# Locating the strain along [0001] under uniaxial stress that gives MoC (WC type) a chosen density

The aim is to find the strain along [0001] under uniaxial stress at which the density of MoC (WC type) reaches 8.647 g/cm³, to within 0.005 g/cm³. Calculations with r2SCAN in GPAW 26.7.0 are used for this. Only the following settings can be calculated: -1, -0.5, 0, +0.5 and +1 %.

A first run at 0 % yields 8.675 g/cm³. So far the value is too high. It is known that stretching a crystal usually lowers its density. Accordingly, +1 % is tried next and gives 8.620 g/cm³. By a linear estimate the target lies at about +0.51 %. The nearest setting is +0.5 %, and it returns 8.647 g/cm³. That meets the target of 8.647 g/cm³ within the tolerance, and the search stops after three runs.